The question is at which isotropic strain the volume per atom of K (bcc) reaches 73.3 Å³, within 0.4 Å³. We answer it with PBEsol calculations in the unnamed plane-wave code. For this question, the choice is limited to -3, -2.5, -2, -1.5, -1, -0.5, 0, +0.5, +1, +1.5, +2, +2.5 and +3 %, since those are the only settings at which runs are possible.

Starting at 0 %, we obtain 70.9 Å³. The current value is too low, and a stretched lattice has more volume per atom. This points to +1.5 % as the next setting. The run gives 74.1 Å³. A straight line through the last two runs reaches the target at about +1.12 %. The nearest available setting is +1 %, which gives 73.0 Å³. That result is close enough to the target, and the search ends.